The strain along [010] under uniaxial stress is sought at which FeTeSe (Pmn2_1) has a uniaxial stress of -2.41 GPa (tolerance 0.20 GPa). Runs are done with PET-OMat-S in UPET. Calculations are restricted to the settings -1.5, -0.75, +0.75 and +1.5 %.

Starting at +0.75 %, the result is 1.14 GPa. The result so far is too high, and more stretching needs more tensile stress. On that basis the search continues with -1.5 %, which returns -2.48 GPa. The search ends here, since the result is close enough to the target. Total: two runs. Exactly -2.41 GPa would correspond to about -1.456 %, by interpolation between runs.